### Finding the biaxial strain in the (010) plane that gives ZrCu (Cm) a target in-plane stress

This page tracks a search for the biaxial strain in the (010) plane that brings the in-plane stress of ZrCu (Cm) to 2.419 GPa within 0.500 GPa, with each run done in the unnamed code at the PBEsol level. The calculations can only be carried out at -3, -1.5, +1.5 and +3 %, so the answer has to come from among these settings.

A first run at -1.5 % comes out at -2.960 GPa.

Our current value is too low. Physics points the way here: more stretching needs more tensile stress. Following that, we moved to +1.5 % and obtained 2.517 GPa.

That is close enough to the target of 2.419 GPa, and no further runs are needed.